This entry determines, by r2SCAN calculations in VASP, the share of N replaced by P at which ZnCN2 (I-42d) attains a band gap of 2.0 eV within 0.1 eV. For this question I am restricted to runs at 0, 12.5, 50, 75 and 100 %.

At 100 % the result is 1.0 eV. I began at an extreme setting, and the value came out too low. That leaves the settings on a single side, and of these I take 50 % next. The result is 2.0 eV. This run settles the question. The setting 50 % gives 2.0 eV.